This search finds the strain along [100] under uniaxial stress that brings the minimum direct gap of YScAl2N4 (Pmm2) to 1.17 eV, with a tolerance of 0.01 eV. All runs were done with r2SCAN+rVV10 in VASP. The structures used here were first relaxed with PBEsol. The tabulated values were then calculated on those fixed structures. For this question, the choice is limited to -4.5, -3, -1.5 and 0 %, since those are the only settings at which runs are possible.

A first calculation at −1.5 % returns 1.30 eV. That is too high, and a single run does not tell us which way to move. A second run at −4.5 % gives 1.17 eV. That result is close enough to the target, and the search ends.